Search over pressure for a target lattice parameter a in Ti3Nb3C4 (P-3m1)

At what pressure does the lattice parameter a of Ti3Nb3C4 (P-3m1) come to 3.1007 Å, within 0.0020 Å? To answer this, we ran calculations with MACE-MPA-0 in MACE 0.3.16 at a sequence of settings. Only the settings 0, 2.5, 5 and 10 GPa were available for runs, and no values between them have been computed.

At 0 GPa, the first calculation returned 3.1265 Å.
Since pressure usually shortens the lattice parameters, and the value found so far was too high, the search shifted to 2.5 GPa, where the result was 3.1131 Å.
A straight line through the last two runs reaches the target at about 4.8 GPa. The nearest available setting is 5 GPa, and the run there gave 3.1006 Å.
The result matches the target of 3.1007 Å within the tolerance, and with three runs made the search was finished.